Matching a wanted volume per atom within a set of crystals that contain tin

Target: a volume per atom of 15.62 Å³, with a tolerance of 0.60 Å³. Candidates: 9 crystals that contain tin. Each is calculated in turn with SevenNet-0 in SevenNet 0.13.0. For each candidate, the mean atomic mass is known in advance:

| candidate | mean atomic mass (u) |
|---|---|
| Ti2SiSnO8 (I-4m2) | 31 |
| Ni3Ag2PdSn2 (Pm) | 92 |
| LiSn2BiO6 (R3) | 55 |
| HgSn3Te3Se (Amm2) | 127 |
| ZrSnO4 (C2) | 46 |
| Sr2NbSnO6 (I4/m) | 48 |
| SnC2O6 (C2) | 27 |
| CeCuSn (P6_3/mmc) | 107 |
| MgSnB2O6 (R-3) | 26 |

The choice is guided by earlier results for crystals that contain tin, where a higher mean atomic mass mostly went along with a larger volume per atom.

The first candidate is Sr2NbSnO6, with a volume per atom of 13.83 Å³.

The result is below the target, which points to a crystal with a higher mean atomic mass. For LiSn2BiO6, with a mean atomic mass of 55 u, the value obtained is 13.01 Å³.

Contrary to the rule of thumb, LiSn2BiO6 takes us further from the target. The mean atomic mass is clearly not the only factor, and we continue. Because the result is too low, Ni3Ag2PdSn2 is calculated next. Its mean atomic mass of 92 u is higher, and it yields 15.58 Å³.

That matches the target within the tolerance. This crystal is the one we were looking for.